Finding a wanted minimum direct gap among crystals that contain sulfur

Among 10 crystals that contain sulfur, one is sought whose minimum direct gap equals 2.384 eV within 0.070 eV. Each candidate is calculated in turn with TPSS in VASP 6.6.1.

Values of the volume per atom for the candidates are known from earlier calculations and are collected below.

```
candidate	structure	volume per atom (Å³)
Mg2TeS	P4/mmm	22.41
MgPbS2	P-4m2	29.08
BeSO4	I-4	12.38
Mg3HgSe2S2	P3m1	25.84
HfS2	Pca2_1	19.69
FeS2	Pnnm	13.59
TaCu3S4	P-43m	21.24
PbS	rock salt	26.68
MgPb2Se2S	P3m1	25.50
MgZn2S3	P3m1	20.88
```

In earlier results for crystals that contain sulfur, those with a larger volume per atom mostly had a smaller minimum direct gap. The search relies on this trend when choosing candidates.

Starting with MgPb2Se2S, the search obtains a minimum direct gap of 0.780 eV. Because the last result is too low, the search moves to a crystal with a smaller volume per atom, namely TaCu3S4 (21.24 Å³). The result is 2.399 eV. This crystal meets the target of 2.384 eV within the tolerance, and the search ends after two runs.